This search goes through 9 films with (010) faces until one reaches an ionisation energy of 7.36 eV within 0.10 eV. Calculations use LDA in Quantum ESPRESSO, one candidate at a time. All calculations start from structures relaxed with r2SCAN.

For each candidate, the band gap is already known from previous calculations:

| candidate | crystal structure | film | band gap (eV) |
|---|---|---|---|
| CsCN(010) | Amm2 | 8.6 Å | 4.3 |
| Ge2TeSe(010) | Cm | 12.1 Å | 0.7 |
| AlIn2SbP2(010) | Imm2 | 10.7 Å | 0.4 |
| GeSe2O6(010) | P2_1/c | 7.0 Å | 3.4 |
| TlBS3(010) | P2_1/c | 11.8 Å | 1.7 |
| Al3As2P(010) | Imm2 | 17.9 Å | 1.0 |
| SnSiO4(010) | P2_12_12 | 9.8 Å | 1.9 |
| NaMoO3F(010) | P2_1/m | 7.4 Å | 3.2 |
| MgZn2O3(010) | Imm2 | 19.4 Å | 1.5 |

For films with (010) faces, earlier results link a larger band gap to a higher ionisation energy in most cases. This trend guides which candidate is tried next.

The first candidate is AlIn2SbP2(010), with an ionisation energy of 4.81 eV.

Below the target, so the search turns to a larger band gap. NaMoO3F(010), at 3.2 eV, yields 8.41 eV.

Too high. The next candidate, SnSiO4(010), has a smaller band gap of 1.9 eV and gives 7.39 eV.

It is the crystal that was looked for, found after three runs.